## Volume per atom of TiPbBi2O6 (R3) as a function of biaxial strain in the (0001) plane

At which biaxial strain in the (0001) plane does the volume per atom of TiPbBi2O6 (R3) come to 15.043 Å³, within 0.006 Å³? Calculations with PBEsol, performed in ABINIT, are used to answer this. Calculations are available only at the following settings: -1, 0, +1 and +2 %.

At 0 %, the initial run gives 14.944 Å³. At this stage the result is too low. It is known that stretching a crystal usually gives it more volume. The search therefore moves to +1 %, where the value is 14.983 Å³.

Drawing a straight line through the two most recent results gives an estimate of about +2.5 %. At +2 %, the nearest setting available, the value is 15.041 Å³. This is within the tolerance of the target, and the search ends.